For Zn4TeS3 (Amm2), the share of Zn replaced by Mg giving a lattice parameter b of 7.9680 Å, within 0.0200 Å, is located through PBE calculations in VASP 6.6.1. The answer must come from runs at 0, 25, 50, 75 and 100 %, since these are the only settings that can be computed.

The first run, at 75 %, gives 8.2381 Å.
This is too high, and one run does not show which direction lowers it. A second run at 50 % gives 8.1891 Å.
Continuing in the same direction to 0 % gives 7.9795 Å.
The result lies within the tolerance, and no further runs are needed.